Aim: among 9 crystals of space group P3m1 that contain silver, find one with a mean nearest-neighbour distance of 2.53 Å, within 0.06 Å. Candidates are calculated one by one with PBEsol in GPAW 26.7.0. Known mean atomic mass of the candidates:

```
candidate  mean atomic mass (u)
LiAgB2H8                   12.0
AlAgS2                     49.7
Ag2PdSn                   110.2
Ag2AuSn                   132.9
Co4Ag5Sn3                  94.3
KAgB2H8                    14.7
In2Ni2Ag                   91.0
CuAg                       85.7
NaAgB2H8                   13.4
```

Since a higher mean atomic mass has mostly meant a larger mean nearest-neighbour distance for crystals of space group P3m1 that contain silver in earlier results, the next candidate is picked by its mean atomic mass. Starting with NaAgB2H8, the calculated mean nearest-neighbour distance is 1.37 Å. Since the result falls short of the target, the next candidate is chosen with a higher mean atomic mass. This is In2Ni2Ag, with a mean atomic mass of 91.0 u, and its calculation yields 2.56 Å. This crystal fits the target, so the search stops here.